Goal of this search: a density of 6.698 g/cm³ for Sc3Ga2InN6 (Cm), with a tolerance of 0.030 g/cm³. The setting varied is share of Sc replaced by Y. Calculations use PBEsol in the unnamed code. We may pick from 0, 33.3, 66.7 and 100 %. No other setting can be run.

Run one is at 33.3 %. It yields 6.260 g/cm³. The result is too low. One run says nothing about direction. So 66.7 % is tried. The result is 6.435 g/cm³. Still short of the target. Going further, to 100 %, gives 6.684 g/cm³. It meets the tolerance. In total the search took three runs.